## Which of the crystals that contain aluminium has the wanted effective electron mass?

The goal is an effective electron mass of 0.713 mₑ, within 0.030 mₑ. The candidates are 11 crystals that contain aluminium. We calculate them one after the other with r2SCAN, using VASP.

The table below shows the band gap for each candidate. These values come from earlier calculations.

| candidate | band gap (eV) |
|---|---|
| Al2In6AsP7 (P3m1) | 1.4 |
| Y2Sc2AlInN6 (Cm) | 1.2 |
| TiAlAu (half-Heusler) | 0.8 |
| AlIn6As6P (Cm) | 0.5 |
| ScAl3Ga2N6 (C2/m) | 3.4 |
| Al2In3As5 (Cm) | 0.9 |
| AlGaInAs3 (Imm2) | 1.0 |
| Sc3Al3Ga2N8 (Cm) | 1.9 |
| AlGa2In2Sb5 (C222) | 0.4 |
| AlGaCu2O4 (C2/m) | 1.8 |
| Zn4AlGaAg2Se8 (Amm2) | 1.4 |

For crystals that contain aluminium, earlier results show that a larger band gap mostly goes with a larger effective electron mass. We use this to pick the next candidate.

The first candidate is Y2Sc2AlInN6. The calculation gives 0.376 mₑ. The value is below the target. So the next crystal should have a larger band gap. Sc3Al3Ga2N8 has 1.9 eV, and it gives 0.699 mₑ. This meets the target: Sc3Al3Ga2N8 gives 0.699 mₑ. The search took two runs.